We now use SIESTA 5.4.2 and revPBE to find out at what biaxial strain in the (0001) plane the density of Ga6AsP5 (P3m1) comes to 3.91 g/cm³, allowing a tolerance of 0.01 g/cm³. You cannot pick any setting you like, though. A run can be carried out at -1, 0, +1 and +2 % only.

The first run, at 0 %, gives 4.05 g/cm³. So far the value is too high. Since stretching a crystal usually lowers its density, the next setting to try is +1 %, which gives 3.99 g/cm³. A linear estimate from the last two runs points to about +2.3 %. The nearest setting we can use is +2 %, and it gives 3.92 g/cm³. That falls within the tolerance, and the search is complete.